# Screening point defects in crystals that contain selenium by change in volume per atom

Using rVV10 in the unnamed plane-wave code, we searched among 13 point defects in crystals that contain selenium for one whose change in volume per atom is −2.480 %, allowing a deviation of 0.100 %, and calculated the candidates one by one. The distance to the site's neighbours of each candidate is known from earlier calculations and is listed in the table below.

| candidate | crystal structure | defect | mean distance to neighbours (Å) |
|---|---|---|---|
| PdSeS | P2_1/c | As-doped, cell of 24 atoms | 2.4481 |
| Se | P3_121 | 3.7% Cu | 2.4689 |
| NbWSeS3 | Cm | Br-doped, cell of 24 atoms | 2.6670 |
| W2Se3S | P3m1 | N-doped, cell of 24 atoms | 2.0304 |
| Ge8Te3Se3S2 | Pm | 6.25% Bi | 2.9935 |
| Mo2TeSeS2 | P3m1 | 25% I | 2.8323 |
| WMo3Te7Se | P3m1 | 4.76% Sb | 2.8109 |
| WTeSe | P6_3mc | As-doped, cell of 24 atoms | 2.5635 |
| W3MoSe8 | P-6m2 | I-doped, cell of 48 atoms | 2.8391 |
| In2SeS | R3m | P-doped, cell of 32 atoms | 2.5529 |
| NbSe2 | P6_3/mmc | Ta-doped, cell of 24 atoms | 2.6280 |
| Hf5Te3Se7 | P3m1 | V-doped, cell of 45 atoms | 2.7109 |
| W2Mo2TeSe7 | Cm | As-doped, cell of 48 atoms | 2.5916 |

Earlier results for point defects in crystals that contain selenium show that those with a larger distance to the site's neighbours mostly also have a larger change in volume per atom, and this was used to guide the choice of candidates.

The search opened with V-doped Hf5Te3Se7, which gave −1.066 %.

Since the value lay above the target, the next candidate was As-doped PdSeS, which has a smaller distance to the site's neighbours of 2.4481 Å, and its calculation returned −3.127 %.

Drawing a straight line through the two most recent results points to a distance to the site's neighbours of roughly 2.5306 Å. Among the candidates left, P-doped In2SeS lies closest, at 2.5529 Å, and its calculation returned −0.057 %.

The last two results, joined by a straight line, suggest a distance to the site's neighbours of about 2.4702 Å. The nearest remaining candidate is Se with 3.7% Cu (2.4689 Å), for which we found −2.515 %.

This is the crystal that was sought, so the search ended here after four runs.